# Determination of the share of In replaced by Ga at which InN (zinc blende) attains a specified mean nearest-neighbour distance

Which share of In replaced by Ga gives InN (zinc blende) a mean nearest-neighbour distance of 1.98 Å, to a tolerance of 0.01 Å? Runs with PBEsol in VASP 6.6.1 settle the question. Results can be obtained at 0, 25, 50, 75 and 100 % and at no other setting.

A first run at 0 % gives 2.16 Å. At the extreme setting used first, the value was too high. This leaves only the settings on one side to be tried. The run at 25 % gives 2.04 Å. The change was in the right direction but too small, and 50 %, further along, is tried next, giving 2.01 Å. The straight line through the two most recent results meets the target at about 75 %. The nearest possible setting is 75 %, and it gives 1.98 Å. This falls within the tolerance of the target, so the search ends.

The following table gives every run, in the sequence in which it was performed.

\begin{tabular}{lr}
\hline
share replaced (\%) & mean nearest-neighbour distance (Å) \\
\hline
0 & 2.16 \\
25 & 2.04 \\
50 & 2.01 \\
75 & 1.98 \\
\hline
\end{tabular}